Finding the thickness of a film with (11-20) faces at which LuZrHf2 (P-6m2) attains a target work function

Calculations with CP2K 2026.2 at the PBE level were used to find the thickness of a film with (11-20) faces for which the work function of LuZrHf2 (P-6m2) lies within 0.01 eV of 3.07 eV. All structures had first been relaxed using PBEsol. I could run the calculations only at the following settings: 4.8, 6.4, 8.1 and 9.7 Å.

I began at 9.7 Å, which gave 3.04 eV. At the extreme setting used first, the result came out too low. This left settings on one side only, and the following run, at 6.4 Å, gave 3.07 eV. With this value inside the tolerance, I ended the search, having made two runs.